## Which of the crystals of space group C2/m that contain oxygen has the wanted effective hole mass

Out of 9 crystals of space group C2/m that contain oxygen, I wanted one whose effective hole mass came to 1.62 mₑ within 0.02 mₑ. I ran vdW-DF-C09 calculations in SIESTA, one candidate after another. For each candidate, the band gap from earlier calculations is shown in the table.

```
candidate,band gap (eV)
TiSi3O8,1.66
Si3GeO8,3.38
Hf2SiGeO8,1.37
Si3SnO8,2.81
Mg3ZnO4,3.21
SiGeSn2O8,0.89
Si3CO8,2.74
Zr2SiGeO8,1.10
ZrSi3O8,2.93
```

Among crystals of space group C2/m that contain oxygen, earlier results showed band gap and effective hole mass mostly moving in opposite directions: a larger band gap usually meant a smaller effective hole mass. This guided the choice.

The search began with SiGeSn2O8, for which I got 2.34 mₑ. Too high, so I moved to a larger band gap and tried ZrSi3O8, whose band gap is 2.93 eV. The result was 1.61 mₑ. With this crystal inside the tolerance, the search was complete after two runs.